We look for the strain along [110] under uniaxial stress at which In2Au (antifluorite) has a product of resistivity and mean free path of 11.174 ×10⁻¹⁶ Ω m². A deviation of up to 0.010 ×10⁻¹⁶ Ω m² is accepted. Each run is a PBEsol calculation with the unnamed plane-wave code. Runs are only possible at -2, -1, 0, +1 and +2 %.

Run 1 is at -2 % and gives 11.025 ×10⁻¹⁶ Ω m². The opening run used one end of the settings. Its value is below what we want. Only the settings on one side can help now. With -1 %, the result is 11.080 ×10⁻¹⁶ Ω m². From a linear estimate, the target lies at about +0.7 %. We pick +1 %, the nearest available setting, and get 11.176 ×10⁻¹⁶ Ω m². The result falls within the tolerance. The search is done, with three runs in total.